We look for the biaxial strain in the (001) plane that brings the band gap of SnO2 (P4_2/mnm) to 0.62 eV within 0.01 eV, calculating with PBEsol in VASP 6.6.1. Calculations are available only at the following settings: 0, +1.2, +2.4 and +3.6 %.

A first calculation at 0 % returns 0.88 eV.

The value obtained at the extreme setting used first is too high. This leaves only the settings on one side to be examined, beginning with +2.4 %, for which the calculation gives 0.69 eV.

From the last two results a linear estimate of +3.3 % follows. The nearest available setting to this is +3.6 %, which gives 0.62 eV.

This value satisfies the tolerance, so the protocol stops at this point.